Runs with HSE06 in VASP 6.6.1 determine at which strain along [010] under uniaxial stress the uniaxial stress of CdAg2SiSe2S2 (C2) equals 0.487 GPa, within 0.050 GPa. For this question, the workflow performs runs at -1.6, -0.8, +0.8 and +1.6 % and at no intermediate setting.

A first run at -1.6 % returns -0.506 GPa. Because more stretching needs more tensile stress, a result that is too low points to -0.8 % as the next setting. That run gives -0.257 GPa.

The last two runs, joined by a straight line, point to roughly +1.59 %. At +1.6 %, the nearest available setting, the result is 0.514 GPa. With the result inside the tolerance around the target of 0.487 GPa, the search finishes after three runs.